The aim of this search is to identify, among 8 crystals of space group P6_3/m, one whose band gap equals 1.666 eV to within 0.200 eV. Each candidate was calculated individually with VASP 6.6.1 at the B3LYP level. Structural relaxation had been carried out with PBEsol before the present calculations. The mean atomic mass of each candidate is already known and is listed below.

| candidate | mean atomic mass (u) |
|---|---|
| Ge3N4 | 39.1 |
| Sn3N4 | 58.9 |
| ScH3O3 | 13.7 |
| Sr3AlN3 | 47.4 |
| Sr3InN3 | 60.0 |
| InH3O3 | 23.7 |
| Si3N4 | 20.0 |
| YH3O3 | 20.0 |

The choice of the next candidate draws on earlier results for crystals of space group P6_3/m, in which a higher mean atomic mass was mostly accompanied by a smaller band gap.

The first calculation, for YH3O3, yields a band gap of 6.075 eV. The value lies above the target. The next candidate, Sn3N4, has a higher mean atomic mass of 58.9 u and yields 1.740 eV. This crystal is therefore the one sought, and the search ends here.